Goal: find, among 17 crystals that contain niobium, one with a formation energy of -0.6583 eV/atom (±0.1000 eV/atom). Each candidate is calculated in turn with PBEsol in VASP. Earlier calculations give the volume per atom of each candidate:

| candidate | structure | volume per atom (Å³) |
|---|---|---|
| Nb2PtSi2 | Immm | 15.08 |
| TiNb2N3 | P-6m2 | 10.28 |
| Li2TaNb3In2N8 | C222 | 10.61 |
| NbFeIr2O8 | Imm2 | 10.38 |
| TaNbV2O10 | P1 | 12.91 |
| Zr3Nb5Si8 | Pm | 15.89 |
| SrNb2C2 | P2/m | 17.03 |
| TiTa2NbC4 | P2/m | 10.74 |
| Ti3NbSi2C2 | Pmm2 | 13.49 |
| TaNbCr4 | P6_3mc | 13.47 |
| Ti3Nb2WN6 | Cmmm | 9.85 |
| NbFeBi | half-Heusler | 18.06 |
| Nb3Cu4 | I4/mmm | 14.35 |
| TiTa2Nb5C4 | P3m1 | 13.61 |
| Y2ZrNb | Pmm2 | 24.31 |
| Nb2VMoO6 | R3 | 10.68 |
| TaNbCu2O6 | R-3 | 10.93 |

Earlier results for crystals that contain niobium show that a larger volume per atom mostly goes with a higher formation energy, which guides the choice here. First candidate SrNb2C2, result 0.1042 eV/atom. Above the target. A smaller volume per atom is tried with TiTa2Nb5C4 (13.61 Å³), which gives -0.5883 eV/atom. This crystal fits, so the search stops.